Which share of Zn replaced by Ga gives La2Zn2SbAsO2 (P4mm) the desired lattice parameter c

We ask at which share of Zn replaced by Ga the lattice parameter c of La2Zn2SbAsO2 (P4mm) reaches 9.0802 Å, within 0.0090 Å. PBEsol calculations in the unnamed plane-wave code answer this. Calculations are available only at 0, 6.25, 12.5 and 25 %.

Run one uses 6.25 % and gives 9.1401 Å. This exceeds the target. A single run gives no direction. At 25 %, the result is 9.0141 Å.

A linear estimate from the last two runs gives about 15.2 %. We run at 12.5 %, the closest setting, and obtain 9.0802 Å. The target is reached within the tolerance. In total, three runs were made.